We looked for a crystal with a transverse speed of sound of 3.995 km/s, within 0.090 km/s, among 13 crystals of space group Pm. Each candidate was calculated in turn with MACE-MPA-0 in MACE.

The values of the mean atomic mass, known in advance for each candidate, are collected below.

```
candidate      mean atomic mass (u)
ReMoSbS2                      93.61
HfPt7Si8                     110.55
PdPtSiGe                     100.55
TiSi2SnO8                     29.23
Sc4GaIn3N8                    44.13
Mg4CdPdAs4                    61.57
Sc2Zn2AlGaO8                  31.81
MgHfFe2Re2                   114.48
Ni2Pd4GeSn2                   94.79
MgZn2CuO4                     35.33
Zr3TaSi4                      70.87
Fe3Pt5                       142.87
Mn2Fe2CoNiPt2                 91.17
```

In choosing among the candidates, use was made of earlier results for crystals of space group Pm: those with a higher mean atomic mass had mostly shown a lower transverse speed of sound.

The search began with Mg4CdPdAs4, which gave 1.663 km/s.

Too low a value led to TiSi2SnO8, whose mean atomic mass of 29.23 u was lower. The calculation gave 5.165 km/s.

A straight line through the last two results put the target at a mean atomic mass of about 40.03 u. Of the candidates left, Sc4GaIn3N8 came nearest, at 44.13 u, and it gave 4.009 km/s.

It was thus the crystal that had been looked for, with a result matching the target of 3.995 km/s.